# The bulk modulus across crystals that contain hafnium and how to locate a target value

Here we search 11 crystals that contain hafnium for a bulk modulus of 136.3 GPa within 10.0 GPa. We run rev-vdW-DF2 calculations in CP2K 2026.2, one candidate after the other. For each candidate, the mean nearest-neighbour distance is known from previous calculations. We list these values first.

```json
[
  {"candidate": "HfNbS4 (P2/m)", "mean nearest-neighbour distance (Å)": 2.5039},
  {"candidate": "HfTaSe4 (P-6m2)", "mean nearest-neighbour distance (Å)": 2.6513},
  {"candidate": "HfNbCN (P4/mmm)", "mean nearest-neighbour distance (Å)": 2.2387},
  {"candidate": "SrHfO3 (cubic perovskite)", "mean nearest-neighbour distance (Å)": 2.2248},
  {"candidate": "HfSnSe4 (P-3m1)", "mean nearest-neighbour distance (Å)": 2.7248},
  {"candidate": "HfSnSe2S2 (Pm)", "mean nearest-neighbour distance (Å)": 2.5983},
  {"candidate": "HfNbC2 (P4/mmm)", "mean nearest-neighbour distance (Å)": 2.2706},
  {"candidate": "Hf3SeS5 (P31m)", "mean nearest-neighbour distance (Å)": 2.5450},
  {"candidate": "Hf3Se5S (P31m)", "mean nearest-neighbour distance (Å)": 2.6129},
  {"candidate": "Hf3TiTe8 (R-3m)", "mean nearest-neighbour distance (Å)": 2.8535},
  {"candidate": "HfSeS (R3m)", "mean nearest-neighbour distance (Å)": 2.5829}
]
```

We can use what is known about crystals that contain hafnium. In earlier results, those with a larger mean nearest-neighbour distance mostly had a lower bulk modulus, and we choose the next candidate accordingly.

We start with HfTaSe4. Its bulk modulus is 43.3 GPa.

Since we are below the target, we move to a smaller mean nearest-neighbour distance. The candidate is HfNbS4 (2.5039 Å), and it gives 46.6 GPa.

Too low. We therefore choose HfNbC2, with a smaller mean nearest-neighbour distance of 2.2706 Å, and obtain 275.5 GPa.

After three runs, the search ends without a match. The results so far, together with the rule that guided the search, place the wanted crystal at a mean nearest-neighbour distance between 2.2706 Å and 2.5039 Å, but none of the untried candidates falls in that range. The closest result was that of HfNbS4, at 46.6 GPa.